## A survey of crystals of space group P4/nmm that contain oxygen in search of a wanted band gap

Suppose we need a crystal with a band gap of 1.062 eV, within 0.100 eV, from a set of 16 crystals of space group P4/nmm that contain oxygen. Calculations with PBEsol in GPAW are done for one candidate after another.

The mean atomic mass of each candidate is already known and is listed below.

```
candidate   mean atomic mass (u)
KLaTiO4                       41
LaCuTeO                       87
CeBiS2O                       86
WMoO6                         47
CeRuPO                        72
VCuTeO                        65
VPO5                          23
YOF                           41
NbPO5                         29
LaCrAsO                       70
Na2InH4O4F                    21
TaPO5                         42
CeHfO4                        64
InBiTeO                      117
CeMnAsO                       71
ZrSO                          46
```

The choice is guided by a trend seen in earlier results for crystals of space group P4/nmm that contain oxygen: a higher mean atomic mass mostly comes with a smaller band gap.

We begin with TaPO5, which gives 3.683 eV. The value lies above the target, so the next candidate should have a higher mean atomic mass. We choose LaCuTeO (87 u) and obtain 1.089 eV. It matches the target of 1.062 eV, and the search stops with this crystal.